## Matching a desired volume per atom across crystals of space group P-42m

Calculations with VASP at the r2SCAN level are applied to 16 crystals of space group P-42m, one at a time, to find a crystal whose volume per atom is 28.92 Å³ within 0.80 Å³. Each candidate's mean atomic mass, known from the outset, is collected in the table that follows.

```
candidate    mean atomic mass (u)
In2CdSe4                     94.0
Si5SnC2                      35.4
ZrHf2NbO8                    55.8
ZrHf2TiO8                    52.0
Zn3Cd3As4                    83.3
AlIn7N8                      58.9
GeSnPb6                     179.3
MgZn2As2P4                   47.6
Mg5CdAs4                     53.4
CaZnCd2O4                    49.3
GaIn3Tl4Se8                 116.5
LiMgPdSn                     64.1
Si5Sn2Pb                     73.1
GaInB2N4                     32.8
Cd4Te2SeS                   102.0
NaAgO                        49.0
```

Among crystals of space group P-42m, earlier results indicate that a higher mean atomic mass mostly goes together with a larger volume per atom, which served as a guide in selecting the next candidate. The first candidate is GeSnPb6, whose volume per atom comes out as 38.51 Å³. Because the last value is too high, GaIn3Tl4Se8 is chosen next for its lower mean atomic mass of 116.5 u, yielding 28.36 Å³. This crystal is therefore the one that was sought, and the search ended there.